This search addresses the biaxial strain in the (001) plane at which Sn (I4_1/amd) attains a mean nearest-neighbour distance of 3.05 Å (tolerance 0.01 Å), using the unnamed code at the PBEsol level. The accessible settings were limited to -1, 0, +1 and +2 %, and no intermediate values were considered.

The first run, at -1 %, gives 2.99 Å. The current value was too low. Given that stretching a crystal usually moves its atoms apart, a run at +1 % was carried out, and 3.05 Å was found. The target of 3.05 Å is thus met within the tolerance, and no further runs were required.